A screen of crystals of four elements for a chosen mean nearest-neighbour distance

The target is a mean nearest-neighbour distance of 2.277 Å, within 0.030 Å, and the candidates are 11 crystals of four elements. Calculations with optB88-vdW in Quantum ESPRESSO are run for one candidate after another.

The candidates are listed below together with their mean atomic mass, which does not need to be calculated.

| candidate | structure | mean atomic mass (u) |
|---|---|---|
| In2AgAsSe2 | I-4m2 | 95.06 |
| Sc2AgAsSe2 | I-4m2 | 71.77 |
| Y6Tl2SiC | Fm-3m | 98.23 |
| SrCaPI | Pmm2 | 71.39 |
| ScAl2InN4 | I-4 | 33.72 |
| Na3CaYSe4 | P-43m | 57.09 |
| BiSbTeSe2 | R3m | 123.26 |
| ZrNbCN | P4/mmm | 52.54 |
| SbAsTeSe2 | R3m | 96.44 |
| ZrTaCN | P4/mmm | 74.55 |
| Na3CaYTe4 | P-43m | 78.71 |

Among crystals of four elements, a higher mean atomic mass has mostly gone with a larger mean nearest-neighbour distance in earlier results. This trend guides the choice of candidates.

For the first candidate, SbAsTeSe2, the calculation gives 2.820 Å. Since the value is too high, a candidate with a lower mean atomic mass is chosen next. This is Na3CaYSe4, whose mean atomic mass is 57.09 u, and its result is 2.811 Å. To bring the value down, the next candidate should have a lower mean atomic mass. The choice is ScAl2InN4, at 33.72 u, which gives 1.969 Å. By a straight line through the two latest results, the target lies near a mean atomic mass of 42.27 u. So next is ZrNbCN, at 52.54 u: 2.266 Å. This value matches 2.277 Å within the tolerance, so this crystal is the one that was looked for.